Adjusting strain along [1-100] under uniaxial stress to reach a target volume per atom in Bi2Te3 (R-3m)

For Bi2Te3 (R-3m), the strain along [1-100] under uniaxial stress is varied until the volume per atom comes to 34.55 Å³ within 0.02 Å³, with each run calculated by r2SCAN+D3(BJ) in the unnamed plane-wave code. At present, the calculations can be carried out at -3.6, -2.4, -1.2 and 0 % only.

The first run, at 0 %, gives 34.96 Å³.

So far the result is too high. It is known that stretching a crystal usually gives it more volume. Following this, the search moves to -1.2 % and obtains 34.82 Å³.

Using a straight line through the two latest results gives about -3.5 %, and the run at -3.6 %, the nearest setting, gives 34.54 Å³.

Here the result falls within the tolerance around the target 34.55 Å³, and the search ends.